# Dependence of the band gap of B (R-3m) on the strain along [1-100] under uniaxial stress

This section determines the strain along [1-100] under uniaxial stress that brings the band gap of B (R-3m) to 2.008 eV, to within 0.005 eV, using HSE06@PBE as implemented in GPAW 26.7.0. Structural relaxation was done separately, with r2SCAN, before the properties were calculated. Calculations are available only at the settings -0.75, 0, +0.75 and +1.5 %.

Starting at 0 %, the calculation produces 2.065 eV.

The first result exceeds the target. To learn which way the value changes, a second run is made at -0.75 %, and it yields 2.011 eV. This meets the target of 2.008 eV within the tolerance, and the search concludes after two runs.